I want to find, among 12 crystals of space group I4/mmm, one with a minimum direct gap of 2.450 eV, within 0.100 eV. I compute the candidates one after another with PBEsol in GPAW. Before these calculations, I had relaxed the crystal structures with r2SCAN. Known beforehand is the mean atomic mass of each candidate, as listed here:

```json
[
  {"candidate": "BaC2", "mean atomic mass (u)": 53.78},
  {"candidate": "Bi2SeO2", "mean atomic mass (u)": 105.79},
  {"candidate": "MgC2", "mean atomic mass (u)": 16.11},
  {"candidate": "Pb3Te2S", "mean atomic mass (u)": 151.48},
  {"candidate": "SrC2", "mean atomic mass (u)": 37.21},
  {"candidate": "K2Na2I2O", "mean atomic mass (u)": 56.28},
  {"candidate": "CaC2", "mean atomic mass (u)": 21.37},
  {"candidate": "Li3ICl2", "mean atomic mass (u)": 36.44},
  {"candidate": "Ba2SrHf4PbO12", "mean atomic mass (u)": 73.77},
  {"candidate": "BaSr2Hf4PbO12", "mean atomic mass (u)": 71.29},
  {"candidate": "CsAuBr3", "mean atomic mass (u)": 113.92},
  {"candidate": "CsAuCl3", "mean atomic mass (u)": 87.25}
]
```

Earlier results for crystals of space group I4/mmm show that those with a higher mean atomic mass mostly have a smaller minimum direct gap. I use this to guide the choice of the next candidate.

1. The first candidate is MgC2, which gives 3.602 eV.
2. The last value is too high. I continue with K2Na2I2O, whose mean atomic mass of 56.28 u is higher, and get 1.327 eV.
3. From a straight line through the previous two points, I expect the target at a mean atomic mass of roughly 36.45 u. I calculate Li3ICl2 (36.44 u), the nearest one left, and obtain 4.860 eV.
4. A straight line through the last two results puts the target at a mean atomic mass of about 49.97 u. Among the remaining candidates, BaC2 comes nearest (53.78 u). It gives 2.234 eV.
5. Linear estimate from the last two results: the target at a mean atomic mass near 52.35 u. The closest remaining candidate is SrC2, with 37.21 u, and it yields 2.405 eV.

That matches the target of 2.450 eV within the tolerance, and I stop after five runs.